### Locating a target lattice parameter a for AgCl (rock salt) by varying the pressure

At what pressure does the lattice parameter a of AgCl (rock salt) come to 5.5271 Å, within a tolerance of 0.0030 Å? This is settled by calculations at the GFN1-xTB level in tblite. Calculations are, however, available only at 0, 0.5, 1, 1.5 and 2 GPa, so the answer must be drawn from these settings alone.

The first run, at 0.5 GPa, gives 5.5656 Å. 1.5 GPa is the setting taken next. The reasoning is straightforward: the value is at present too high, and pressure usually shortens the lattice parameters. At 1.5 GPa the calculation gives 5.5386 Å. Drawing a straight line through the two most recent results, one expects the target at roughly 1.93 GPa. At 2 GPa, the nearest available setting, the value is 5.5259 Å. The result lies within the tolerance, so no further runs are needed.